Using LDA in SIESTA 5.4.2, I searched for the share of Al replaced by Ga at which MgAl2O4 (spinel) has a band gap of 3.404 eV, with a tolerance of 0.090 eV. Only a fixed set of settings was available for the calculations, namely 0, 25, 50, 75 and 100 %, so the answer has to be one of these.

Starting at 50 % gives a value of 4.020 eV. The result is too high, and a second point is needed to know which way to go. At 100 % the value is 3.364 eV. This is within the tolerance, so the search ended here. An interpolation between the runs suggests that exactly 3.404 eV corresponds to about 97.0 %.